This section searches 8 crystals of space group P-43m that contain phosphorus for one whose density is 5.1 g/cm³, within 0.1 g/cm³. Each candidate is calculated separately with SevenNet-l3i5 in SevenNet.

For each candidate, the mean atomic mass is known in advance. The values are:

| candidate | mean atomic mass (u) |
|---|---|
| AlB3P4 | 23 |
| B4P3N | 19 |
| Al4P3N | 27 |
| In4P3N | 71 |
| In4AsP3 | 78 |
| In4As3P | 89 |
| B4PN3 | 15 |
| Ga4P3N | 48 |

For crystals of space group P-43m that contain phosphorus, a higher mean atomic mass has in earlier results usually been accompanied by a higher density. The next candidate was selected accordingly.

For the first candidate, Ga4P3N, the density comes out as 4.4 g/cm³. The result lies below the target, so In4P3N, whose mean atomic mass is higher at 71 u, is calculated next. It yields 5.1 g/cm³. This crystal is therefore the one sought.